Using PBE+D3(BJ) in VASP, we search for the share of Cl replaced by Br at which the mean nearest-neighbour distance of ZrHfCl8 (P2) equals 2.5308 Å to within 0.0070 Å. The only settings at which we can run the calculation are 0, 25, 50, 87.5 and 100 %.

The first run, at 100 %, gives 2.5438 Å.

The first run was made at one end of the range of settings, and its value came out too high. Only settings on one side of it are left to try, so we turn next to 50 %, which gives 2.4653 Å.

By a linear estimate from the last two runs, the target should lie at about 92 %. The run at 87.5 %, the nearest setting available, gives 2.5271 Å.

Since this is within the tolerance of the target, the search ends at this point.